**Finding a crystal with a chosen mean nearest-neighbour distance among crystals that contain scandium**

The question in this section is which of 12 crystals that contain scandium has a mean nearest-neighbour distance of 2.1946 Å, to within 0.0300 Å. The mean nearest-neighbour distance was calculated one candidate at a time with PBEsol in Quantum ESPRESSO. The table below gives the mean atomic mass of every candidate, which was known beforehand.

| candidate | mean atomic mass (u) |
|---|---|
| ScAlGaInO6 (R3) | 35.2 |
| ScGaCu2O4 (C2/m) | 38.2 |
| ScAlGa2O6 (R-3) | 30.7 |
| Sc2TaNbFe2Ru2 (Pma2) | 84.7 |
| Sc2AlN3 (Immm) | 26.5 |
| Sc2O3 (P6/mmm) | 27.6 |
| ScAl2B5N8 (Cm) | 16.6 |
| YScAl2O6 (P-3m1) | 28.4 |
| LiScSn (half-Heusler) | 56.9 |
| Sc2GaInN4 (Pmm2) | 41.3 |
| ScVSi2 (Pmc2_1) | 38.0 |
| ScGa2N3 (Immm) | 37.7 |

Previous results indicate that, for crystals that contain scandium, those with a higher mean atomic mass tend to have a larger mean nearest-neighbour distance as well. I used this to select the candidates. For the first candidate, ScAlGa2O6, the mean nearest-neighbour distance is 1.9246 Å. The result falls short of the target, so Sc2GaInN4 was chosen for its higher mean atomic mass (41.3 u). It gives 2.1894 Å. This is within the tolerance, so this crystal is the one that was being looked for.